Searching crystals that contain iron for a wanted shear modulus

Using SevenNet with SevenNet-l3i5, I went through 12 crystals that contain iron one at a time to find one with a shear modulus of 22.5 GPa, within 3.0 GPa. Here is the volume per atom for each candidate, taken from earlier calculations.

| candidate | volume per atom (Å³) |
|---|---|
| Sr2Fe2O5 (P4/mmm) | 13.28 |
| La2AlFeO6 (P4/mmm) | 11.57 |
| BaHfFe2O6 (R3) | 12.91 |
| GdY2Fe9 (R3m) | 15.42 |
| Mn3Fe3Ge2 (R-3m) | 11.85 |
| MnFe2Co8Ni (Cmm2) | 11.33 |
| MnFe2Co5Pt4 (Pmmm) | 12.67 |
| NdFeCoGe2 (I-4m2) | 16.77 |
| FeGe2 (P4/mmm) | 14.65 |
| FeAsO3 (R3m) | 13.50 |
| LuFe6Si3Ge3 (P-6m2) | 13.16 |
| Cr6FeNi (Pm-3) | 11.49 |

Guide for the choice: in earlier results for crystals that contain iron, those with a larger volume per atom mostly have a lower shear modulus.

Mn3Fe3Ge2 goes first and comes out at 70.4 GPa. The result is above the target, so the next candidate should have a larger volume per atom. FeGe2 has 14.65 Å³ and comes out at 23.0 GPa. That is the one. Finished after two runs.